To find which of 11 crystals that contain sulfur had a maximum zone-centre phonon frequency without LO shift of 273.87 cm⁻¹ (tolerance 10.00 cm⁻¹), I calculated the maximum zone-centre phonon frequency without LO shift candidate by candidate using VASP with PBEsol.

Values of mean nearest-neighbour distance for all candidates were available from earlier calculations, as follows:

| candidate | structure | mean nearest-neighbour distance (Å) |
|---|---|---|
| Zr3TiS8 | P-43m | 2.458 |
| Li2LuBiS4 | C2/m | 2.672 |
| ZnWS4 | P2/c | 2.280 |
| Sc2SO2 | I4/mmm | 2.246 |
| MgCd4Se4S | Imm2 | 2.584 |
| MgZn2SeS2 | P3m1 | 2.355 |
| Rb2S | Pnma | 3.255 |
| Ag2HgSiTe3S | Cm | 2.451 |
| SrS | rock salt | 2.989 |
| Zn3Te2S | I-4m2 | 2.496 |
| Sn4Se3S | P4/mmm | 2.920 |

In earlier results for crystals that contain sulfur, the maximum zone-centre phonon frequency without LO shift was mostly lower when the mean nearest-neighbour distance was larger, which I used to pick the next candidate.

1. The first candidate was MgCd4Se4S, and its maximum zone-centre phonon frequency without LO shift came out as 328.06 cm⁻¹.
2. The result was above the target, so the next candidate needed a larger mean nearest-neighbour distance. I chose Li2LuBiS4 (2.672 Å), which gave 276.22 cm⁻¹.

That matched the target of 273.87 cm⁻¹ within the tolerance, which made this crystal the answer.